At which biaxial strain in the (001) plane does the volume per atom of In2AsN (P-4m2) come to 20.718 Å³, within 0.020 Å³? We answer this with r2SCAN+rVV10 calculations in VASP 6.6.1. Calculations are available only at -3, -2, -1 and 0 %.

We begin at 0 %, which gives 21.152 Å³. It is known that stretching a crystal usually gives it more volume. As the result was too high, the search moved to -1 % and obtained 21.015 Å³. Drawing a straight line through the last two results gives about -3.2 % for the target. At -3 %, the nearest setting available, the result is 20.717 Å³. The target of 20.718 Å³ is thus met within the tolerance, and the search stops here.